To find out which pressure gives TiMoN2 (P6_3/mmc) a mean nearest-neighbour distance of 2.126 Å, within 0.002 Å, we carry out a series of SevenNet-l3i5 calculations in SevenNet 0.13.0. Calculations are available only at the following settings: 0, 4, 8, 12 and 16 GPa.

A first calculation at 0 GPa yields 2.159 Å. With the result too high, we can rely on a simple physical fact: pressure usually brings the atoms closer together. The setting that this suggests next is 8 GPa, and it gives 2.136 Å. A linear estimate from the last two points puts the target near 11.5 GPa, so we run at 12 GPa, the closest setting, and obtain 2.126 Å. This is within the tolerance, so the search ends here after three runs.